Using PBE in VASP, we will search for the strain along [1-100] under uniaxial stress at which the volume per atom of Pt2Si3 (P6_3/mmc) comes to 16.273 Å³, allowing a deviation of 0.005 Å³. You cannot pick any value you like here. Runs are possible at -1, 0, +1 and +2 %, and at no other settings.

The first calculation, at −1 %, gives 16.209 Å³.

So far the value is too low. Since stretching a crystal usually gives it more volume, the next setting should lie on the side this points to, so we try +1 %. It gives 16.270 Å³. Since this lies within the tolerance, no further runs are needed.